### Tuning the lattice parameter b of Ba2CdGeO5 (Pmm2) by pressure

Which pressure gives Ba2CdGeO5 (Pmm2) a lattice parameter b of 8.52 Å, within 0.02 Å? Runs with MACE-MPA-0 in MACE are used to find it. Runs are available only at 0, 3, 6 and 12 GPa.

At 3 GPa, the first run gives 8.62 Å.

So far the result is too high. Because pressure usually shortens the lattice parameters, the search moved to 6 GPa. That run gave 8.52 Å.

The search finished after two runs. The last result is within the tolerance.